## Search for the strain along [100] under uniaxial stress that gives Si3Ge3N8 (C2) the wanted uniaxial stress

Here the question is at what strain along [100] under uniaxial stress the uniaxial stress of Si3Ge3N8 (C2) comes to -3.43 GPa within 0.30 GPa, and it is answered by PBE calculations run in VASP. Runs are restricted to -1, -0.5, +0.5 and +1 %.

The search begins at +0.5 %, where the result is 1.66 GPa.

Given that more stretching needs more tensile stress, and that the value so far is too high, the next setting is -0.5 %. It gives -1.63 GPa.

From a straight line through the two most recent results, the target should be met at roughly -1.05 %. At -1 %, the nearest available setting, the result is -3.26 GPa.

That is close enough to -3.43 GPa, and the search concludes after three runs.